Finding the strain along [1-100] under uniaxial stress at which Al3Ir (R-3m) reaches a set mean nearest-neighbour distance

Search over strain along [1-100] under uniaxial stress for Al3Ir (R-3m). Target mean nearest-neighbour distance: 2.6116 Å within 0.0005 Å. Each run is a PBEsol calculation in Quantum ESPRESSO. Calculations can be done for -2.4, -1.6, -0.8 and 0 % and for no other settings.

Starting point: 0 %. Result: 2.6214 Å. The result is too high. From physics, stretching a crystal usually moves its atoms apart. That points to -0.8 % as the next setting. -0.8 % gives 2.6176 Å. By a straight line through the last two results, the target lies near -2.06 %. -2.4 % is the closest setting available. It yields 2.6117 Å. The value is within the tolerance. The target was 2.6116 Å. Runs made: three runs.